**How the band gap of MoS2 (R3m) depends on number of layers: status of the search**

For MoS2 (R3m), I want to know at which number of layers the band gap equals 1.76 eV to within 0.05 eV. I run FLEUR MaX-R8.1 with LDA (VWN) at a series of settings to find out. All structures were relaxed beforehand with PBE+D3(BJ), and I kept them fixed for the calculations reported here. Runs are possible only at 1, 2, 3 and 5 layers, so the answer has to come from these settings.

My first calculation was at 5 layers. The result is 0.71 eV. First run: extreme setting, value too low. Remaining settings lie on one side. Run at 2 layers gives 1.14 eV. The result is still short of the target, so I went further, to 1 layer. The result there is 1.78 eV. That is close enough to the target of 1.76 eV, and the search ends here.